The search covers 12 crystals that contain barium, looking for a formation energy of -2.17 eV/atom within 0.09 eV/atom, and each candidate is calculated individually with r2SCAN in VASP 6.6.1. For each candidate, the volume per atom is known from previous calculations and is shown below.

```
candidate     structure  volume per atom (Å³)
BaSrHfSnO6         P4/n                  13.9
BaGe2         CdI2 type                  27.9
Ba3CaF8           Pm-3m                  18.1
BaSrO4             Pmmn                  15.3
BaPdS3         P6_3/mmc                  23.3
BaO2             I4/mmm                  16.6
Ba2HfGeO6        P4/mmm                  13.3
Ba2LuRuO6         Fm-3m                  14.3
Ba2CdTe3           Pnma                  38.3
BaTiO3         P6_3/mmc                  14.7
Ba2LaTaCu2O8     P4/mmm                  13.6
BaMgZrHfO6          I-4                  13.2
```

Earlier results for crystals that contain barium show that those with a larger volume per atom mostly have a higher formation energy, which helps guide the choice of the next candidate.

The first candidate is BaGe2, and its formation energy comes out at -0.61 eV/atom. As the result lies above the target, the search continues with BaO2, where the volume per atom is smaller at 16.6 Å³, and obtains -2.14 eV/atom. This is the crystal we were looking for, so the search stops here.